Exercise: find the biaxial strain in the (001) plane for which the volume per atom of ZrTiO4 (I-4m2) equals 13.102 Å³ to within 0.020 Å³. We use WC, as implemented in Quantum ESPRESSO 7.5. The allowed settings are 0, +1.5, +3 and +4.5 %, and no others.

The first run is at 0 %. It gives 12.802 Å³. Physics helps here: stretching a crystal usually gives it more volume. The current value is too low. So we move to +1.5 %. Its result is 12.934 Å³.

From the last two points, a straight line predicts the target at roughly +3.4 %. We choose +3 %, which is closest. The result is 13.089 Å³. The tolerance is met. The search took three runs.